## Volume per atom of NaGa2AgTe4 (I-4) as a function of biaxial strain in the (001) plane

The aim was to find the biaxial strain in the (001) plane at which the volume per atom of NaGa2AgTe4 (I-4) reached 33.33 Å³, within 0.03 Å³. This was answered with PET-OMat-S calculations in UPET 0.3.1. Runs were possible only at the following settings: -2.25, -1.5, -0.75 and 0 %.

At 0 %, the first run gave 33.51 Å³. So far the value had been too high. It is known that stretching a crystal usually gives it more volume. On that basis −1.5 % was chosen next, and it gave 33.25 Å³. A linear estimate from the last two runs put the target at about −1.04 %. The run was made at −0.75 %, the nearest available, and gave 33.38 Å³. Neither −1.5 % nor −0.75 %, adjacent among the available settings, gave a result within the tolerance, although 33.33 Å³ lay between their results. Interpolating linearly between the two suggested about −1.04 %. The better result came from −0.75 %, with 33.38 Å³.